Goal: a band gap of 2.96 eV, within 0.20 eV, among 17 crystals of space group Pm. One candidate per run, calculated with HSE06@PBE in GPAW. Geometries were relaxed with PBE in a preceding step.

Candidates and their known mean atomic mass:

| candidate | mean atomic mass (u) |
|---|---|
| Zn7HgSe8 | 81 |
| In4SeS3 | 79 |
| Hf4TeS3O20 | 45 |
| AlGaInBN4 | 35 |
| LiAgCO3 | 29 |
| MgCdPb2O4 | 77 |
| Ga2InBN4 | 40 |
| ZrHfSi2O8 | 38 |
| Cs7K5In2As6 | 90 |
| ZrSi2GeO8 | 29 |
| Hg3PbTe2Se2 | 153 |
| SiGe3Sn2N8 | 43 |
| RbNaH2O2 | 24 |
| HfSn2N4 | 67 |
| AlGa3In2N6 | 46 |
| MgZn2CdTe3Se | 91 |
| Rb3KCl2F2 | 51 |

Earlier results for crystals of space group Pm indicate that those with a higher mean atomic mass mostly have a smaller band gap, and the search uses this. Starting with AlGa3In2N6, the result is 1.59 eV. The result lies below the target, so the search moves to a lower mean atomic mass. RbNaH2O2, at 24 u, gives 4.23 eV. A straight line through the last two results puts the target at a mean atomic mass of about 35 u. Of the remaining candidates, AlGaInBN4 comes nearest (35 u) and gives 2.57 eV. This is too low, so the next candidate has a lower mean atomic mass: LiAgCO3, with 29 u. It gives 3.00 eV. This crystal is the one sought, and the search ends.